Finding the biaxial strain in the (0001) plane that gives Ti3C2 (R3m) a chosen volume per atom

The question here is at which biaxial strain in the (0001) plane the volume per atom of Ti3C2 (R3m) reaches 12.74 Å³, within 0.03 Å³. We answer it with PET-OMat-S calculations in UPET. Keep in mind that runs are possible only at 0, +1, +2 and +3 %, and at no other setting.

At 0 %, our first calculation comes out at 12.21 Å³. Here the physics tells us where to go: stretching a crystal usually gives it more volume. Our value is too low, so we step to +2 % and get 12.56 Å³. A straight line through the two most recent points crosses the target at about +3.0 %. Running at the nearest setting, +3 %, gives 12.73 Å³. That falls within the tolerance, so we are done.